Among 8 crystals of four elements, one was sought whose formation energy came to -1.88 eV/atom, to within 0.07 eV/atom. The candidates were calculated one by one with PBEsol, using VASP. For each candidate, the mean nearest-neighbour distance was available from previous calculations, as the table shows.

```json
[
  {"candidate": "Nb4Ru2CN (P-3m1)", "mean nearest-neighbour distance (Å)": 2.30},
  {"candidate": "SrZn2SbAs (P3m1)", "mean nearest-neighbour distance (Å)": 2.71},
  {"candidate": "VCo2NiSi2 (P2_1/m)", "mean nearest-neighbour distance (Å)": 2.29},
  {"candidate": "YSc4GaN6 (P4mm)", "mean nearest-neighbour distance (Å)": 2.16},
  {"candidate": "Ba2NiWO6 (Fm-3m)", "mean nearest-neighbour distance (Å)": 2.13},
  {"candidate": "ZnInAsTe (R3m)", "mean nearest-neighbour distance (Å)": 2.53},
  {"candidate": "Ge5Te2Se2S (Imm2)", "mean nearest-neighbour distance (Å)": 2.68},
  {"candidate": "HfTiBC (Pmc2_1)", "mean nearest-neighbour distance (Å)": 2.02}
]
```

Earlier results for crystals of four elements had shown that those with a larger mean nearest-neighbour distance mostly had a higher formation energy, and this guided the choice. The first crystal calculated was VCo2NiSi2. Its formation energy came out at -0.58 eV/atom. Since the result was too high, the search moved to Ba2NiWO6, a crystal with a smaller mean nearest-neighbour distance of 2.13 Å. Its value was -2.37 eV/atom. By a linear estimate through the last two results, the target lay at a mean nearest-neighbour distance of about 2.17 Å. Of those not yet calculated, YSc4GaN6, at 2.16 Å, came closest. It gave -1.66 eV/atom. After three runs, the search was brought to a close with no crystal found. The results gathered up to that point, read according to the guiding rule, placed the mean nearest-neighbour distance of the sought crystal between 2.13 Å and 2.16 Å. No remaining candidate had a value in that interval, and the closest result had been -1.66 eV/atom for YSc4GaN6.